The aim was to find which of 10 crystals of space group R3 that contain fluorine had a band gap of 4.12 eV, within 0.20 eV. The band gap was calculated with PBE in GPAW for one candidate at a time.

The following table records the formation energy of the candidates, taken from calculations made earlier.

```
candidate,formation energy (eV/atom)
Ti2Ni2N3F3,-1.324
Ti2Ni2As3F3,-1.188
Ba3CaMg2B3O9F3,-2.961
Ba3Mg2CdB3O9F3,-2.776
Ti2Ni2P3F3,-1.316
Sn3PO4F3,-2.004
Ba3MgZn2B3O9F3,-2.687
Ba3Mg2ZnB3O9F3,-2.817
Ba3Mg2HgB3O9F3,-2.692
Cu3PO4F3,-1.318
```

The choice of candidates was guided by earlier results for crystals of space group R3 that contain fluorine, in which the band gap was mostly smaller where the formation energy was higher.

1. The first calculation, for Ti2Ni2As3F3, yielded 0.00 eV.
2. To raise the result, a candidate with a lower formation energy was selected, namely Ba3Mg2CdB3O9F3 (−2.776 eV/atom). It gave 3.53 eV.
3. As the value fell short of the target, the next candidate was Ba3CaMg2B3O9F3, whose formation energy was lower at −2.961 eV/atom. The result was 3.99 eV.

This crystal satisfied the requirement of 4.12 eV, and the search closed after three runs.